### Search among films with (100) faces that contain tin for a wanted surface energy

Target surface energy 0.86 J/m², tolerance 0.03 J/m², among 13 films with (100) faces that contain tin. Calculations one candidate at a time, SevenNet-l3i5 in SevenNet.

Known mean nearest-neighbour distance per candidate, taken from previous calculations:

| candidate | crystal structure | film | mean nearest-neighbour distance (Å) |
|---|---|---|---|
| NiSn(100) | Pnma | 8.8 Å | 2.54 |
| NiCuAgSn(100) | Pmn2_1 | 6.5 Å | 2.64 |
| Sr2HfSnO6(100) | I4/m | 11.4 Å | 2.14 |
| CuAu3Sn4(100) | C2/m | 5.4 Å | 2.68 |
| Ba2SnPbO6(100) | I4/m | 5.9 Å | 2.17 |
| SrSnP(100) | P4/nmm | 6.5 Å | 2.63 |
| SnO2(100) | I4/m | 10.8 Å | 2.06 |
| Sn7Se5S2(100) | C2/m | 8.4 Å | 2.73 |
| GeSnO4(100) | Cmmm | 9.7 Å | 1.93 |
| ThCo2Sn2(100) | P4/nmm | 4.4 Å | 2.50 |
| Mg2SnO4(100) | Pbam | 7.8 Å | 2.01 |
| Ge2SnPb(100) | Pmn2_1 | 8.8 Å | 2.71 |
| Sn(100) | I4_1/amd | 8.9 Å | 3.15 |

Earlier results for films with (100) faces that contain tin show that a larger mean nearest-neighbour distance mostly goes with a lower surface energy. This guides the choice of the next candidate.

1. For Sn(100), calculated first, the result is 0.25 J/m².
2. Since the value is below the target, ThCo2Sn2(100) follows, with its smaller mean nearest-neighbour distance of 2.50 Å. It gives 0.92 J/m².
3. Linear estimate from the last two results: mean nearest-neighbour distance about 2.56 Å. Closest remaining candidate NiSn(100) (2.54 Å) gives 0.87 J/m².

This crystal is the one sought. Search complete.